### Search for a chosen longitudinal speed of sound among crystals that contain oxygen

The search looks among 10 crystals that contain oxygen for one with a longitudinal speed of sound of 5.867 km/s, within 0.100 km/s. Each candidate is calculated in turn with PBEsol in the unnamed code.

For each candidate, the volume per atom was calculated earlier. These values appear below.

| candidate | structure | volume per atom (Å³) |
|---|---|---|
| BaCaO4 | P2_1/c | 14.76 |
| ThZr2O6 | C2/m | 14.44 |
| Ba2SrTi3O9 | P-3m1 | 12.27 |
| Ce2GdO3 | P-3m1 | 14.60 |
| Sr3TeO6 | R-3 | 14.86 |
| ZrO2 | I4_1/amd | 14.19 |
| ScAlGa2O6 | R3 | 9.82 |
| Cd4SO3 | Pm-3m | 14.64 |
| La3InO | Pm-3m | 25.19 |
| Sn2Sb2O7 | Fd-3m | 13.22 |

Among crystals that contain oxygen, a larger volume per atom mostly goes with a lower longitudinal speed of sound, according to earlier results. The search made use of this.

1. The first calculation, for Cd4SO3, gives 4.919 km/s.
2. The result is below the target. So the next candidate has a smaller volume per atom: Ba2SrTi3O9, at 12.27 Å³. It gives 7.580 km/s.
3. A straight line through the last two results puts the target at a volume per atom of about 13.80 Å³. Of the remaining candidates, ZrO2 comes nearest, with 14.19 Å³. It gives 6.974 km/s.
4. The result is above the target. So the next candidate has a larger volume per atom: Ce2GdO3, at 14.60 Å³. It gives 5.535 km/s.
5. The result is too low. The next crystal, ThZr2O6, has a smaller volume per atom of 14.44 Å³. It yields 5.754 km/s.

Of the values computed in five runs, the one for ThZr2O6 (5.754 km/s) came closest. By those results and the search rule, the wanted crystal should have a volume per atom between 14.19 Å³ and 14.44 Å³. No untried candidate falls there, so the search ends without a result.